Finding the strain along [110] under uniaxial stress that gives GeO2 (rutile) the wanted band gap

Calculations with LDA in the unnamed code were used to determine the strain along [110] under uniaxial stress for which GeO2 (rutile) reaches a band gap of 2.04 eV, within 0.01 eV. Calculations are available only at -2, -1, 0, +1 and +2 %, so the answer is limited to these settings.

We started at 0 %, which gives 1.91 eV. This is too low, and since one run does not show which way to go, we made a second run at +1 %, which gives 1.85 eV. From a straight line through the two latest points, the target should lie at about -2.2 %. The closest setting, -2 %, gives 2.04 eV. The result falls within the tolerance, so no further runs are needed. In total the search took three runs.